This search goes through 14 crystals that contain germanium until one reaches a shear modulus of 58 GPa within 4 GPa. Calculations use SevenNet-0 in SevenNet, one candidate at a time.

Previous calculations provide the mean nearest-neighbour distance of every candidate, as listed below.

```
candidate,mean nearest-neighbour distance (Å)
Si4Ge2SnC3 (R3m),2.08
Sr2Ge (P6_3/mmc),3.33
Si5Ge8Sn6C (Pm),2.44
Zr4Cu4HgGe (Cmmm),2.63
SiGe2SnO8 (P-1),1.86
CdSi2GeO7 (C2),1.71
Ge4Te2SeS (C2/m),2.84
Ba2Si3Ge (P-1),2.71
Si3Ge (R3m),2.38
SiGeSn2O8 (Pm),1.92
GeSn2N4 (R3m),2.04
Pd2SiGe (P2_1/m),2.49
MgGeO3 (Cm),1.85
YTaSiGeO8 (I-4),1.80
```

Among crystals that contain germanium, a larger mean nearest-neighbour distance has mostly gone with a lower shear modulus in earlier results. The search uses this to pick candidates.

1. For MgGeO3, the first candidate, the calculated shear modulus is 45 GPa.
2. Below the target, so the search turns to a smaller mean nearest-neighbour distance. CdSi2GeO7, at 1.71 Å, yields 60 GPa.

It is the crystal that was looked for, found after two runs.